# Search for the biaxial strain in the (0001) plane that gives Sc3Al2N5 (R-3m) the wanted minimum direct gap

Using FLEUR MaX-R8.1 with PBEsol, a series of runs for Sc3Al2N5 (R-3m) was made to locate the biaxial strain in the (0001) plane that gives a minimum direct gap of 1.59 eV to within 0.01 eV. Prior to computing the properties, each structure was relaxed with PBE. Runs are restricted to 0, +0.8, +1.6 and +2.4 %.

Starting at 0 %, the calculation yields 1.46 eV.

Here the opening run sat at a limit of the range and came out too low. The search therefore turns to the remaining side, where +1.6 % gives 1.59 eV.

That is close enough to 1.59 eV, and the search concludes after two runs.